Adjusting strain along [001] under uniaxial stress to reach a target density in ZnSnPbSe4 (I-4)

Target: a density of 5.63 g/cm³ for ZnSnPbSe4 (I-4), within 0.01 g/cm³. Setting varied: strain along [001] under uniaxial stress. Method: PET-OMAD-S in UPET. Keep in mind that the calculations are available at -2, -1, 0, +1 and +2 % and at no other settings.

At +1 %, the result is 5.55 g/cm³. The current value is too low, and stretching a crystal usually lowers its density. This points to -1 % as the next setting. The run gives 5.60 g/cm³. A linear estimate from the last two runs puts the target near -2.2 %. We run at -2 %, the closest available setting, and get 5.64 g/cm³. That result is close enough to the target, and the search ends.